The phonon-limited electron mobility at 300 K in the strained plane of Li2S (antifluorite) is to be brought to 125.4 cm²/(V s), within 2.0 cm²/(V s), by choice of the biaxial strain in the (111) plane. Runs at several settings are calculated with PBEsol in Quantum ESPRESSO 7.5. The mobility also draws on other calculations: HSE06 bands from VASP, and GGA electron–phonon couplings from Quantum ESPRESSO. No settings other than -2.4, -1.2, 0, +1.2 and +2.4 % are accessible for the runs.

First, 0 % is tried. This gives 128.9 cm²/(V s). The value is too high. Since the direction is not yet known, +2.4 % is tried next, and 107.2 cm²/(V s) is obtained. The target lies between the results at 0 % and +2.4 %, so +1.2 % is tried next. It gives 119.3 cm²/(V s). No available setting gives a result within the tolerance. The target of 125.4 cm²/(V s) lies between the results for the neighbouring settings 0 % and +1.2 %, but neither result is close enough. The closest is 0 %, with 128.9 cm²/(V s). A straight line between the two results reaches 125.4 cm²/(V s) at about +0.4 %.